We sought the pressure at which the density of TiB2 (P6/mmm) reaches 4.53 g/cm³ within 0.01 g/cm³, using PBE calculations in ABINIT. Calculations are available only at the following settings: 0, 2.5, 5 and 7.5 GPa.

An initial calculation at 0 GPa yields 4.48 g/cm³.

It is known that pressure raises the density. As the value so far was too low, the search moved to 2.5 GPa, where the result was 4.53 g/cm³.

The tolerance is thus satisfied, and the search terminates after two runs.